The question is at which pressure the mean nearest-neighbour distance of Si2GeSnO8 (Imm2) reaches 1.7988 Å, within 0.0010 Å. Calculations with PBEsol in VASP are used to answer it. Calculations could be carried out only at the following settings: 0, 5, 10 and 15 GPa.

At 10 GPa, the result was 1.7899 Å. Given that pressure usually brings the atoms closer together, a value that is too low indicates on which side the next setting should lie. Accordingly, 5 GPa was chosen and gave 1.7982 Å. The result agrees with the target of 1.7988 Å within the tolerance, so no further runs are needed. The search took two runs.